**Finding a crystal with a given band gap among crystals that contain chlorine**

This search asks which of 11 crystals that contain chlorine reaches a band gap of 5.4 eV, within 0.2 eV. We use G0W0@PBE in VASP 6.6.1 and calculate one candidate at a time. Before these calculations, the structures had been relaxed with another method, r2SCAN. For each candidate we already know the mean atomic mass, as the following table shows.

| candidate | structure | mean atomic mass (u) |
|---|---|---|
| AgCl | rock salt | 72 |
| CaCdH2Cl2O2 | P3m1 | 32 |
| RbCl | rock salt | 60 |
| Cs2TeCl6 | Fm-3m | 67 |
| Cs2PtCl6 | Fm-3m | 75 |
| Cs2SnCl6 | Fm-3m | 66 |
| Rb2PbCl6 | Fm-3m | 66 |
| LiCl | NiAs type | 21 |
| RbYBr2Cl2 | R3m | 68 |
| Na3ClO | Pm-3m | 24 |
| Li2ClF | P4/mmm | 17 |

For crystals that contain chlorine, earlier results show that the mean atomic mass and the band gap mostly move in opposite directions, so that a higher mean atomic mass goes with a smaller band gap. We used this trend to pick the next candidate.

Our first choice is Cs2TeCl6, with a calculated band gap of 4.3 eV. We need to bring the value up, so the next crystal should have a lower mean atomic mass. We pick RbCl (60 u) and get 7.8 eV. That is too high. The next candidate should have a higher mean atomic mass, so we choose Cs2SnCl6, with 66 u, and obtain 5.3 eV. This crystal is therefore the one we set out to find, with 5.4 eV as the target, and no further candidates needed checking.